**Finding the pressure that gives CoMo2 (fluorite) a chosen Fermi velocity**

Which pressure gives CoMo2 (fluorite) a Fermi velocity of 3.41 ×10⁵ m/s? A deviation of up to 0.01 ×10⁵ m/s is accepted. The Fermi velocity is calculated with PBEsol in VASP. The choice of setting is limited to 0, 1.5, 3, 4.5 and 6 GPa.

Start at 1.5 GPa. This gives 3.38 ×10⁵ m/s.
The result lies below the target. Which way to move is not yet clear, so a second run follows at 4.5 GPa. It gives 3.44 ×10⁵ m/s.
A straight line through the last two results points to 3.0 GPa. The nearest setting we can use is 3 GPa. It gives 3.41 ×10⁵ m/s.
This is within the tolerance. The search ends.